## ZrO2 (P4_2/nmc) with the biaxial strain in the (001) plane varied to match a required mean nearest-neighbour distance

We wanted to find the biaxial strain in the (001) plane at which the mean nearest-neighbour distance of ZrO2 (P4_2/nmc) came to 2.089 Å, within 0.003 Å, and answered this with r2SCAN+SOC calculations in the unnamed plane-wave code. Runs could be carried out only at -3, -1.5, 0, +1.5 and +3 %, so the search was restricted to these settings.

At 0 %, the first calculation gave 2.074 Å.

Given a value that was too low, and given that stretching a crystal usually moves its atoms apart, the search moved to +3 %. The calculation returned 2.103 Å.

Treating the last two results as lying on a straight line gave an estimate of about +1.6 %, so the next run was made at +1.5 %, yielding 2.089 Å.

With the result inside the tolerance around the target of 2.089 Å, the search finished after three runs.